This section concerns the isotropic strain needed for the pressure of Ag (fcc) to reach -5.7 GPa, within a tolerance of 0.6 GPa. I ran LDA calculations in the unnamed code at successive settings. Calculations can be carried out only at the following settings: -3, -2.5, -2, -1.5, -1, -0.5, +0.5, +1, +1.5, +2, +2.5 and +3 %.

My first run used -1 % and gave a value of 4.6 GPa. Given that compressing the lattice raises the pressure, and that the value so far was too high, the appropriate next setting was +2 %. At this setting I found -7.0 GPa. The last two runs, joined by a straight line, point to about +1.66 %. At +1.5 %, the closest available setting, I obtained -5.5 GPa. This is close enough to -5.7 GPa to fall within the tolerance, so no further runs were needed.